The lattice parameter b of Ni4Si3Ge (P2_1) should reach 5.699 Å within 0.004 Å. The pressure is varied to find the point. Method: PBE, program: SIESTA. The choice is limited to 0, 2, 4, 6 and 8 GPa. Runs at other settings are not possible.

The search starts at 2 GPa, which gives 5.719 Å. The result is too high. From physics, pressure usually shortens the lattice parameters. That points to 4 GPa as the next setting. 4 GPa gives 5.701 Å. This lies within the tolerance. The search ends.